At what biaxial strain in the (11-20) plane does the volume per atom of CdO (wurtzite) reach 17.309 Å³, within 0.020 Å³? Calculations with PBE in SIESTA are used to answer this. The settings open to calculation are restricted to 0, +1, +2 and +3 %.

Starting at 0 %, one obtains 16.964 Å³. The value so far is too low. Since stretching a crystal usually gives it more volume, the next setting is +2 %, which gives 17.179 Å³. Drawing a straight line through the two latest results gives roughly +3.2 %. The run is made at +3 %, the nearest available, and returns 17.299 Å³. This falls within the tolerance of the target, so the search ends.